## Finding the share of Ir replaced by Ni that gives Ir (fcc) a chosen density

The question here is which share of Ir replaced by Ni sets the density of Ir (fcc) to 9.4 g/cm³, within 0.7 g/cm³, and we answer it with PBEsol calculations in Quantum ESPRESSO. Calculations are possible at 0, 25, 50 and 100 % and at no intermediate or further settings.

A first calculation at 0 % gives 22.7 g/cm³. A first result above the target at the outermost setting leaves only one direction open. The search therefore turns to 50 % and finds 17.0 g/cm³. The last step goes the right way but not far enough, so we continue to 100 % and obtain 9.4 g/cm³. The value falls within the tolerance, and the search concludes here.